## Search among films with (11-20) faces for a target electron affinity

The question is which of 9 films with (11-20) faces has an electron affinity of 4.27 eV, within 0.08 eV. The electron affinity is calculated with PBE0@PBE in GPAW 26.7.0, one candidate at a time. Structures were not relaxed in this step. They had been relaxed beforehand with PBEsol. Known values of the band gap from earlier calculations are listed for all candidates.

```
candidate         crystal structure   film  band gap (eV)
MgZnO2(11-20)                   R3m  9.7 Å          4.404
LiInO2(11-20)                  R-3m  7.9 Å          3.717
Al2GaAs2P(11-20)               P3m1  4.0 Å          3.294
AlP(11-20)                 wurtzite  7.7 Å          3.263
RbKCl2(11-20)                  R-3m  4.5 Å          6.525
AlTlAsP(11-20)                 P3m1  4.1 Å          3.114
Ca2BrCl3(11-20)               P-6m2  9.4 Å          6.101
BaHfS3(11-20)                  P3m1  8.9 Å          3.471
AlInAs2(11-20)                  R3m  6.2 Å          1.575
```

Guide for the search: earlier results for films with (11-20) faces. In these, the electron affinity is mostly smaller where the band gap is larger.

1. RbKCl2(11-20) is calculated first. It gives 0.88 eV.
2. Too low. The next pick is AlInAs2(11-20), whose band gap is smaller, at 1.575 eV. It gives 4.28 eV.

The tolerance is met. This crystal is the result of the search.